Among 13 crystals that contain phosphorus, we look for a density of 4.91 g/cm³, to within 0.10 g/cm³, running MACE-MPA-0+D3(BJ) in MACE for one candidate after another.

Known values of mean atomic mass for the candidates are as follows.

| candidate | structure | mean atomic mass (u) |
|---|---|---|
| AlPO4 | P3_121 | 20.33 |
| In5AsP4 | Imm2 | 77.29 |
| CuSbPI | P3m1 | 85.80 |
| CuBiP2Se6 | P-31c | 80.83 |
| BaPSe3 | P2_1/c | 81.04 |
| Al2In2PN3 | Cm | 44.57 |
| GePbP2 | R3m | 85.44 |
| Al2Ga4Sb3P3 | Pmm2 | 65.92 |
| VP2O7 | P2_1 | 22.49 |
| Al5InAs2P4 | P1 | 43.62 |
| TiP2O7 | P2_1 | 22.18 |
| Li9P2N | R-3m | 11.53 |
| Al4AsP3 | P-43m | 34.47 |

Guiding the choice is a trend from earlier results for crystals that contain phosphorus: those with a higher mean atomic mass mostly have a higher density. For CuSbPI, the first candidate, the density is 6.13 g/cm³. Too high. Turning to a lower mean atomic mass, the next candidate is Al2Ga4Sb3P3 (65.92 u), which gives 4.56 g/cm³. From the last two results, a straight line points to a mean atomic mass near 70.35 u. Running In5AsP4, at 77.29 u, gives 4.86 g/cm³. The search ends here, after three runs: this crystal meets the target, 4.91 g/cm³.